Dependence of the electronic permittivity of GeC (zinc blende) on strain along [111] under uniaxial stress

Calculations with the unnamed code at the r2SCAN level are used to find the strain along [111] under uniaxial stress at which GeC (zinc blende) has an electronic permittivity of 7.61 ± 0.01. Runs exist for 0, +1.2, +2.4 and +3.6 % only. Other settings are not covered.

The first run, at +3.6 %, gives 7.80.

After the first run, at a boundary setting, the value exceeded the target. The search continues on the one remaining side with +2.4 %, which yields 7.70.

From the last two points, a straight line predicts the target at about +1.3 %. Running at +1.2 %, the nearest available value, gives 7.61.

With 7.61 at +1.2 %, the target of 7.61 is met after three runs.

All runs, in chronological order:

| strain (%) | electronic relative permittivity |
|---|---|
| 3.6 | 7.80 |
| 2.4 | 7.70 |
| 1.2 | 7.61 |